A target density among crystals of space group R-3m

The question: which of 12 crystals of space group R-3m has a density of 4.9 g/cm³, within 0.3 g/cm³? The density is calculated with SevenNet-0 in SevenNet 0.13.0, one candidate at a time. For each candidate, the mean atomic mass is already known:

```
candidate  mean atomic mass (u)
Zr2SeN                       69
HfSiO4                       45
Er2Al3Cu                     80
Hf2SiC                       99
ZrHf6C7                      89
Hg2SeS                      128
Li6SbAs                      30
Fe3Co3S8                     43
CuMo3                        88
Mg2AsBr                      51
Ti3Pb2S2                     89
AlCu4                        56
```

For crystals of space group R-3m, mean atomic mass and density tend to rise together. A higher mean atomic mass mostly means a higher density. This trend steers the search.

First candidate: AlCu4, with a density of 7.5 g/cm³.

Too high. The next choice is Li6SbAs, whose mean atomic mass is lower, at 30 u. Its result is 3.1 g/cm³.

Linear estimate from the last two results: mean atomic mass about 41 u. Closest remaining candidate Fe3Co3S8 (43 u) gives 4.8 g/cm³.

This is the crystal we were looking for. Its result matches the target, 4.9 g/cm³.